# Which of the films that contain gallium has the electron affinity we want

Which of these 9 films that contain gallium has an electron affinity of 4.80 eV, within 0.08 eV? We'll check them one by one, using PBEsol in Quantum ESPRESSO 7.5.

Here is what earlier calculations give for the mean nearest-neighbour distance of each candidate.

```
candidate	crystal structure	film	mean nearest-neighbour distance (Å)
Sc2Al5Ga3N10(11-20)	–	8 Å, Sc at the surface	1.884
AlGaInP3(010)	Cm	5.9 Å	2.371
GaInO3(100)	C2/m	6.4 Å	1.914
LiGaPb2O6(10-10)	P-31m	18.7 Å	1.996
Al2GaP2N(11-20)	P3m1	7.3 Å	2.097
AlGaAsN(11-20)	R3m	7.0 Å	2.022
GaAlN2(11-20)	–	8 Å, Ga at the surface	1.861
Ga3InAs2P2(010)	Cm	4.0 Å	2.354
AlGaB2N4(11-20)	P3m1	5.7 Å	1.551
```

For films that contain gallium, a larger mean nearest-neighbour distance mostly goes with a larger electron affinity. That is what earlier results show. So it guides our choice.

Let's begin with AlGaB2N4(11-20). We get 3.06 eV. Too low. So next we want a larger mean nearest-neighbour distance. That's GaInO3(100), at 1.914 Å. It gives 4.82 eV. So this is the crystal we were looking for.